**Screening crystals that contain silver by density**

This exercise looks for a density of 9.566 g/cm³, within 0.100 g/cm³, among 9 crystals that contain silver. Candidates are run one after the other with r2SCAN in VASP 6.6.1.

Each candidate's mean atomic mass is already available. The table lists it.

| candidate | structure | mean atomic mass (u) |
|---|---|---|
| CuAgHgSiS4 | I-4 | 66.0 |
| Al6Cu5Ag | Pmmm | 49.0 |
| AlCu2Ag | F-43m | 65.5 |
| Ag4TeSe3S2 | Cm | 86.0 |
| ZnAg2SiH8 | P3m1 | 26.4 |
| InCu3AgBi | P-6m2 | 103.7 |
| CuAgHgGeS4 | Ama2 | 71.6 |
| ScAgO2 | R-3m | 46.2 |
| Ti2InAgO6 | I-42m | 41.4 |

Among crystals that contain silver, a higher mean atomic mass has mostly gone with a higher density in earlier results. The search uses this to choose candidates.

1. Starting with ScAgO2, we get 5.531 g/cm³.
2. This is too low, so the next candidate has a higher mean atomic mass: InCu3AgBi, with 103.7 u. It gives 9.512 g/cm³.

This crystal meets the target of 9.566 g/cm³, and the search stops here.